### Finding the pressure that gives Zn2Al3InO8 (R-3m) its desired lattice parameter c

Calculations with PBE, performed in SIESTA, are used to locate the pressure at which Zn2Al3InO8 (R-3m) has a lattice parameter c of 14.835 Å, within 0.010 Å. Calculations are available only at the following settings: 0, 4, 8 and 12 GPa.

The first run, at 4 GPa, gives 14.921 Å. It is well established that pressure usually shortens the lattice parameters. As the current result was too high, the setting 12 GPa was the sensible next choice, and it returned 14.760 Å.

A straight line through the previous two results meets the target at approximately 8.3 GPa. Running at the nearest available setting, 8 GPa, gives 14.833 Å. With this result inside the tolerance, the search is complete after three runs.